Biaxial strain in the (100) plane as a control on the band gap of Sc3AlGa2N6 (Cm)

We ask at which biaxial strain in the (100) plane the band gap of Sc3AlGa2N6 (Cm) reaches 2.344 eV, within 0.010 eV, and answer with AM05 calculations in SIESTA. The crystal structures stem from an earlier PBE relaxation. Runs are available at -0.8, 0, +0.8 and +1.6 % and at no other setting.

A first calculation at -0.8 % gives 2.557 eV. The opening run at the edge of the range returns a value above the target. That leaves settings on one side only, and 0 % comes next, with a result of 2.446 eV.

From the last two runs, a linear estimate puts the target at about +0.74 %. The run at +0.8 %, the nearest available setting, returns 2.350 eV. With this the search reaches 2.344 eV within the tolerance and stops.